**Biaxial strain in the (0001) plane needed for the target strain normal to the plane of V2WMoTe8 (P3m1)**

Using rev-vdW-DF2 in VASP 6.6.1, we search for the biaxial strain in the (0001) plane at which the strain normal to the plane of V2WMoTe8 (P3m1) equals 0.695 % within 0.080 %. At present, runs can be done only at -1, -0.5, +0.5 and +1 %.

The first run, at +1 %, gives -0.788 %. The value so far is too low. Since a crystal that is stretched in a plane usually gets thinner across it, the next run used +0.5 %, which gave -0.372 %. A straight line through the last two runs reaches the target at about -0.78 %. The nearest available setting, -1 %, gives 0.737 %. This is close enough to the target, and the search ends after three runs.